The question here is which share of Ga replaced by Sc brings the longitudinal speed of sound of ZnGa2O4 (spinel) to 7.02 km/s, within 0.04 km/s. We answer it with PBE calculations in the unnamed code. The choice is limited to the settings that can actually be calculated, namely 25, 50, 75 and 100 %.

A first calculation at 75 % yields 7.27 km/s. That lies above the target. To see which way to go, a second run is made at 50 %, and it gives 7.02 km/s. That is within the tolerance, so the search ends here after two runs.